# Adjustment of biaxial strain in the (0001) plane to reach the required density of Si3Ge2C (P3m1)

The task is to determine the biaxial strain in the (0001) plane that brings the density of Si3Ge2C (P3m1) to 3.774 g/cm³ within 0.007 g/cm³. All runs use PBEsol in VASP 6.6.1. The set of permitted settings is 0, +0.75, +1.5 and +2.25 %. Runs outside this set are not possible.

A first calculation at 0 % returns 3.864 g/cm³. Status: too high. Because stretching a crystal usually lowers its density, the search moves to +0.75 %, which yields 3.819 g/cm³. By a linear estimate, the target lies at about +1.50 %. Running at the nearest available setting, +1.5 %, gives 3.774 g/cm³. The target of 3.774 g/cm³ is met within tolerance, and the search stops here.